## Lattice parameter c screening across crystals of space group P-4m2 that contain carbon

Target: a lattice parameter c of 5.333 Å, within 0.050 Å, among 9 crystals of space group P-4m2 that contain carbon. Each candidate is calculated separately with TPSS in VASP.

The following table gives the mean atomic mass, known beforehand, for every candidate.

| candidate | mean atomic mass (u) |
|---|---|
| PbC3 | 60.8 |
| ScInCdC2 | 59.2 |
| ScInHgC2 | 76.9 |
| MoSiC2 | 37.0 |
| SiSn2C | 69.4 |
| ScZnInC2 | 49.8 |
| ScInSnC2 | 60.5 |
| SiC3 | 16.0 |
| SnC3 | 38.7 |

In earlier results for crystals of space group P-4m2 that contain carbon, mean atomic mass and lattice parameter c mostly rise together, with a higher mean atomic mass corresponding to a larger lattice parameter c. Candidates are chosen accordingly.

Run 1: ScInSnC2, lattice parameter c 6.033 Å.

The value is above the target. The next candidate, SnC3, has a lower mean atomic mass (38.7 u) and gives 4.699 Å.

A straight line through the previous two results gives a mean atomic mass of about 49.1 u for the target. Next is ScZnInC2 (49.8 u), the nearest remaining, with 5.347 Å.

This meets the target within the tolerance, and the search among the crystals ends here.